### Tuning the density of LuScTaNbO8 (P2) by biaxial strain in the (010) plane

Task: find the biaxial strain in the (010) plane at which the density of LuScTaNbO8 (P2) reaches 6.92 g/cm³, within 0.02 g/cm³. Calculations with PBE in CP2K. Runs are available only at 0, +1.5, +3 and +4.5 %.

At 0 %: 7.02 g/cm³.

+1.5 % was chosen next because stretching a crystal usually lowers its density and the value so far is too high. It gives 6.91 g/cm³.

Result 6.91 g/cm³ at +1.5 %, within tolerance. Search ends.